AlAs (zinc blende): setting the Young's modulus by share of As replaced by P

Our goal here: a Young's modulus of 109.79 GPa for AlAs (zinc blende), within 1.00 GPa, by choosing the right share of As replaced by P. All runs are done with PET-MAD-S 1.6+D3(BJ) in UPET 0.3.1. You can pick from 0, 25, 50, 75 and 100 %, and no other settings are possible for the runs.

The first setting is 100 %, which gives 120.93 GPa.

The first run used the setting at one end of the range, and its result was already too high. That leaves only the settings on one side, so the next run uses 50 %, which gives 109.45 GPa.

This is within the tolerance of the target, so the search stops here.